**Search for a given net spin moment per atom in films with (10-11) faces**

The search covers 11 films with (10-11) faces for a net spin moment per atom of 0.89 μB, within 0.04 μB. Each candidate is run separately with PBEsol in the unnamed plane-wave code. The table lists the mean nearest-neighbour distance of each candidate, as known from earlier calculations.

| candidate | crystal structure | film | mean nearest-neighbour distance (Å) |
|---|---|---|---|
| Fe4Sn3Pb(10-11) | – | 8 Å, Pb at the surface | 2.5469 |
| VCo6Ge6(10-11) | P6/mmm | 11.2 Å | 2.3670 |
| Fe2O3(10-11) | R-3c | 5.8 Å | 1.8048 |
| Ni(10-11) | R-3m | 10.5 Å | 2.4121 |
| AlGaFe3(10-11) | R-3m | 8.3 Å | 2.3843 |
| FeNi2Pt2(10-11) | R-3m | 9.1 Å | 2.4585 |
| Zr13Ti2O10(10-11) | – | 12 Å, Ti at the surface | 2.1605 |
| TiFeO3(10-11) | R-3 | 8.3 Å | 1.8577 |
| CoRh(10-11) | R-3m | 9.0 Å | 2.4567 |
| Mn2ZnO6(10-11) | P-31m | 11.9 Å | 1.7927 |
| LiFe6Ge4(10-11) | R-3m | 8.4 Å | 2.3942 |

Since a larger mean nearest-neighbour distance has mostly meant a larger net spin moment per atom for films with (10-11) faces in earlier results, the next candidate is picked by its mean nearest-neighbour distance.

The search starts with Ni(10-11), which gives 0.67 μB.

Since the result falls short of the target, the next candidate is chosen with a larger mean nearest-neighbour distance. This is FeNi2Pt2(10-11), with a mean nearest-neighbour distance of 2.4585 Å, and its calculation yields 0.89 μB.

That matches the target of 0.89 μB, so this is the crystal sought, found after two runs.